Finding the pressure that gives LaH2 (fluorite) the wanted density

Let's find, for LaH2 (fluorite), the pressure at which the density is 5.58 g/cm³, allowing 0.04 g/cm³ either way. The calculations are done with PET-OMat-S in UPET. Here the choice is fixed in advance: a run is possible at 0, 2.5, 5 and 10 GPa and at no other setting.

At 0 GPa, the first calculation comes out at 5.18 g/cm³. We are too low at this point. The physics helps here: pressure raises the density. So we move to 5 GPa, and that gives 5.58 g/cm³. That is within the tolerance, so we stop.